Screening crystals that contain gold by density

Among 11 crystals that contain gold, the task is to find one with a density of 8.461 g/cm³, within 0.200 g/cm³. Candidates were run with PET-OMat-S+D3(BJ) in UPET 0.3.1, one by one.

The table below gives the mean atomic mass of each candidate, which is known beforehand.

| candidate | mean atomic mass (u) |
|---|---|
| Cs4Au6S5 (P31m) | 124.92 |
| Au3SbS3 (R3c) | 115.55 |
| Rb2Au2I3Cl3 (P1) | 105.19 |
| K5AuI2O2 (Pbam) | 67.83 |
| CsAuBr2Cl (Cm) | 105.03 |
| AuSi2P3 (Imm2) | 57.68 |
| AlAuSeS (Pmm2) | 83.75 |
| ScAuCl4 (C2/m) | 63.95 |
| AlAuTeSe (Pmm2) | 107.63 |
| ScAuSi (half-Heusler) | 90.00 |
| AuI (P4_2/ncm) | 161.94 |

Earlier results for crystals that contain gold show that those with a higher mean atomic mass mostly have a higher density. This guides the choice of the next candidate.

1. A first calculation for Cs4Au6S5 yields a density of 6.447 g/cm³.
2. Below the target, so the search turns to a higher mean atomic mass. For AuI, with a mean atomic mass of 161.94 u, the result is 8.596 g/cm³.

So this is the crystal we were after, and no further candidates need checking.